Target: a minimum direct gap of 1.723 eV, within 0.400 eV, among 13 crystals with the wurtzite structure. Each candidate is calculated separately with G0W0@PBE in VASP. The geometries used here were relaxed with r2SCAN first. For reference, the mean atomic mass of each candidate, known beforehand:

\begin{tabular}{lr}
\hline
candidate & mean atomic mass (u) \\
\hline
CdS & 72.2 \\
AlN & 20.5 \\
BN & 12.4 \\
GaAs & 72.3 \\
SiSn & 73.4 \\
AlAs & 51.0 \\
BP & 20.9 \\
MgO & 20.2 \\
InP & 72.9 \\
ZnSe & 72.2 \\
GaN & 41.9 \\
LiF & 13.0 \\
CdTe & 120.0 \\
\hline
\end{tabular}

For crystals with the wurtzite structure, previous results show the minimum direct gap is mostly smaller where the mean atomic mass is higher. We use this to pick the next candidate.

1. First candidate: GaAs. Its minimum direct gap comes out at 1.272 eV.
2. Too low. Going to a lower mean atomic mass, I picked CdS (72.2 u), which gives 1.962 eV.

That is the one. Finished after two runs.